Finding a minimum direct gap match among films with (110) faces that contain oxygen

Target: minimum direct gap of 5.4 eV, tolerance 0.1 eV, among 16 films with (110) faces that contain oxygen. Minimum direct gap is computed per candidate, using PBE in VASP.

For each candidate, mean nearest-neighbour distance is already known from earlier calculations:

| candidate | crystal structure | film | mean nearest-neighbour distance (Å) |
|---|---|---|---|
| ZnBeO2(110) | I-42d | 4.6 Å | 1.6520 |
| SrCO3(110) | Pnma | 8.4 Å | 1.5242 |
| HfSnO4(110) | C2/m | 11.3 Å | 2.0287 |
| MgZnO2(110) | P4/mmm | 4.3 Å | 2.1262 |
| SnSiO4(110) | I4_1/amd | 9.3 Å | 1.7367 |
| ScAsO4(110) | I4_1/amd | 4.8 Å | 1.7913 |
| MgO(110) | rock salt | 6.0 Å | 2.0099 |
| Zr2Sn3O10(110) | – | 7 Å, Zr at the surface | 2.0107 |
| TiSnO4(110) | I4_1md | 7.1 Å | 1.9225 |
| Sc2Si2O7(110) | C2/m | 10.3 Å | 1.7208 |
| CaSO4(110) | F-43m | 9.1 Å | 1.5923 |
| Zn2CdO3(110) | – | 10 Å, Cd at the surface | 2.0131 |
| AgBiO2(110) | Pmc2_1 | 10.6 Å | 2.1795 |
| Mg2As2O7(110) | C2/m | 10.3 Å | 1.7733 |
| LiBO2(110) | I-42d | 4.5 Å | 1.5232 |
| ZrSiO4(110) | F-43m | 8.8 Å | 1.6812 |

Guide for the selection: in earlier results for films with (110) faces that contain oxygen, mean nearest-neighbour distances and minimum direct gaps mostly move in opposite directions.

Starting with Zr2Sn3O10(110), the minimum direct gap comes out as 1.9 eV. Result too low. Next candidate SrCO3(110), mean nearest-neighbour distance 1.5242 Å, smaller than before. Result 3.1 eV. The result is below target, so LiBO2(110), with a smaller mean nearest-neighbour distance of 1.5232 Å, is next. It gives 5.4 eV. The result is close enough to 5.4 eV, so this crystal is the one. Search finished.